# Share of Hf replaced by Nb needed for the target lattice parameter a of HfS2 (single layer)

Goal: the share of Hf replaced by Nb at which the lattice parameter a of HfS2 (single layer) reaches 3.437 Å, within 0.008 Å. Calculations with PET-MAD-S 1.6 in UPET answer this. Runs are possible only at 0, 25, 50, 75 and 100 %.

The first result, at 75 %, is 3.396 Å.

This is too low, and one run does not show which way to go, so a second run follows at 50 %. It gives 3.433 Å. The target, 3.437 Å, is met within tolerance. Search complete.